For NiPt3Si3Ge (Pm), the strain along [001] under uniaxial stress is sought at which the density equals 11.312 g/cm³ within 0.006 g/cm³. The search uses PBEsol as implemented in CP2K. The set of permitted settings is limited to 0, +1, +2 and +3 %, and any run must use one of these.

Starting at +3 % yields 11.231 g/cm³.

It is known that stretching a crystal usually lowers its density. With the present value too low, the search therefore moves to +1 %, which returns 11.314 g/cm³.

That lies within tolerance of the target of 11.312 g/cm³, and the search stops after two runs.